## Matching a target maximum zone-centre phonon frequency without LO shift within a set of crystals that contain tantalum

The task is to find, among 10 crystals that contain tantalum, a crystal with a maximum zone-centre phonon frequency without LO shift of 454.4 cm⁻¹ within 20.0 cm⁻¹. We calculate one candidate after another with MACE-MPA-0, using MACE. For every candidate, the mean atomic mass is already known. The table shows these values.

\begin{tabular}{lrr}
\hline
candidate & structure & mean atomic mass (u) \\
\hline
TaPt3 & Cu3Au type & 191.55 \\
LiTaO2 & P6\_3/mmc & 54.97 \\
SrTaNiAs2 & I-4m2 & 95.42 \\
Ta2Nb4C3 & Cm & 85.51 \\
ZrTa2Si4Ge2 & C2 & 78.97 \\
TiTaNb5N7 & Cm & 56.53 \\
Ta6WSi7 & C2/m & 104.72 \\
Hf2Ta3O10 & C2/m & 70.65 \\
LiTa2AgS6 & Cmmm & 66.91 \\
Ta4C & Pm-3m & 147.16 \\
\hline
\end{tabular}

For crystals that contain tantalum, earlier results link a higher mean atomic mass to a lower maximum zone-centre phonon frequency without LO shift in most cases, and this guides the choice.

The first candidate is LiTaO2, and its maximum zone-centre phonon frequency without LO shift is 573.7 cm⁻¹. Because the result is too high, we move to a higher mean atomic mass and choose Ta2Nb4C3 (85.51 u). Its result is 593.4 cm⁻¹. Against the rule of thumb, Ta2Nb4C3 takes us further from the target. The mean atomic mass alone does not decide the outcome, and we go on. Since the last value is too high, the next candidate is Ta6WSi7, with a higher mean atomic mass of 104.72 u. We obtain 464.1 cm⁻¹. That is close enough to 454.4 cm⁻¹, and the search ends with this crystal.